This section follows a search through 11 crystals of space group P3m1 for a longitudinal speed of sound of 7.1 km/s, with a tolerance of 0.2 km/s, where each candidate was calculated in turn with PET-OMAD-S in UPET.

Previous calculations supply the mean nearest-neighbour distance for all candidates, listed in the table that follows.

```
candidate,mean nearest-neighbour distance (Å)
GaAlP2,2.36
MgCdSeS,2.52
WMoSi2C4,1.93
Hf2TiCN2,2.19
MgPbAs2,2.63
Cd2TeS,2.60
YScInN3,2.31
GaBN2,1.65
GaInB2N4,1.70
AlIn5Sb4P2,2.65
ZnCdSeS,2.44
```

Earlier results for crystals of space group P3m1 show that those with a larger mean nearest-neighbour distance mostly have a lower longitudinal speed of sound, and this guided the choice of candidates.

1. The search begins with MgPbAs2, which gives a longitudinal speed of sound of 3.3 km/s.
2. To raise the value, the search moves to a smaller mean nearest-neighbour distance and takes WMoSi2C4 (1.93 Å), which gives 7.0 km/s.

This is the crystal the search was looking for, so no further candidates were examined.